A search among crystals of space group Pm for a given density of states near the Fermi level

Among 9 crystals of space group Pm, the target is a density of states near the Fermi level of 1.08 states/eV per atom to within 0.03 states/eV per atom. Calculations use PBE in the unnamed plane-wave code and treat one candidate at a time. Earlier calculations already provide the mean nearest-neighbour distance for each candidate. These values are:

| candidate | mean nearest-neighbour distance (Å) |
|---|---|
| HfSi3Ge2C2 | 2.075 |
| Ni3Pd3Sn2 | 2.669 |
| ZrHf2Ta3Sb2 | 2.782 |
| Pd4Si3Ge | 2.467 |
| NiCu2PtSi4 | 2.363 |
| Ni4Si3Ge | 2.303 |
| NbCo3Ru3Mo | 2.586 |
| Pt4Si3Ge | 2.445 |
| TaCo3Ru3Mo | 2.588 |

Among crystals of space group Pm, a larger mean nearest-neighbour distance has mostly gone with a higher density of states near the Fermi level in earlier results, and the search uses this as a guide.

The search begins with NiCu2PtSi4, which gives 0.34 states/eV per atom.

Below target, so the search moves to ZrHf2Ta3Sb2, with a larger mean nearest-neighbour distance (2.782 Å), and obtains 1.09 states/eV per atom.

This crystal meets the target of 1.08 states/eV per atom, and the search stops here.